## Search for a target formation energy among crystals of space group P-3m1

Which of 9 crystals of space group P-3m1 has a formation energy of -2.163 eV/atom, to within 0.050 eV/atom? The formation energy is obtained candidate by candidate from PBEsol calculations in VASP 6.6.1.

The mean nearest-neighbour distance of every candidate is known from earlier calculations and is given in the following table.

\begin{tabular}{lr}
\hline
candidate & mean nearest-neighbour distance (Å) \\
\hline
In3Rh2 & 2.7096 \\
CaMg2SbAs & 2.8135 \\
Hf4BS2N & 2.3704 \\
Ru5Mo & 2.6447 \\
Cd3Se2S & 2.7698 \\
V3WAs4 & 2.4788 \\
AgPdSn2 & 2.7386 \\
Ta3CN2 & 2.2228 \\
Mg2CdO3 & 2.1573 \\
\hline
\end{tabular}

In earlier work on crystals of space group P-3m1, crystals with a larger mean nearest-neighbour distance were mostly found to have a higher formation energy. The search uses this tendency to select candidates.

Calculated first, AgPdSn2 has a formation energy of -0.287 eV/atom.

The value lies above the target. The search therefore moves to Mg2CdO3, with a smaller mean nearest-neighbour distance of 2.1573 Å, and obtains -2.197 eV/atom.

The result matches the target of -2.163 eV/atom within the tolerance, so this is the crystal that was looked for.